Finding the pressure at which Al4GeC2 (R3m) reaches a target lattice parameter c

For Al4GeC2 (R3m), the pressure is varied until the lattice parameter c comes to 33.20 Å, within 0.06 Å. The calculations use PET-OMAD-S in UPET. The available settings are 0, 1.5, 3 and 6 GPa, and runs at any other setting are not possible.

Run 1, at 1.5 GPa: 32.89 Å.

Pressure usually shortens the lattice parameters. With the value too low, 0 GPa is the next setting, and it yields 33.20 Å. This is within the tolerance, and the search ends after two runs.